Among 13 crystals of space group Cm, one is sought whose longitudinal speed of sound equals 4.82 km/s to within 0.10 km/s. Calculations with PBEsol in the unnamed code are made for a single candidate at a time. The volume per atom of each candidate is known from earlier calculations and is listed below.

```
candidate     volume per atom (Å³)
AlGa3PN3                      13.1
WMoSiGe3                      14.5
Mg2Zn4Te3S3                   24.7
ScAlInBP4                     18.1
CaMg2ZnCd2S6                  23.8
TaAl2SbO8                     11.8
Mg2Cd3Te3Se2                  30.9
ScAlO3                        10.7
AlGaIn2AsP3                   23.3
Zn3HgSe4                      23.9
ZrHfGe2O8                     12.7
AlIn5As2P4                    25.3
NbGa2SbO8                     12.5
```

For crystals of space group Cm, previous results indicate that the longitudinal speed of sound is mostly lower where the volume per atom is larger, and the search makes use of this. First to be calculated is Zn3HgSe4, with a longitudinal speed of sound of 3.83 km/s. With the value below the target, a candidate with a smaller volume per atom is needed, and AlGaIn2AsP3 (23.3 Å³) gives 5.28 km/s. Since the result is above the target, CaMg2ZnCd2S6 is chosen next for its larger volume per atom of 23.8 Å³. Its result is 4.78 km/s. This is the crystal that was sought, and the search ends here.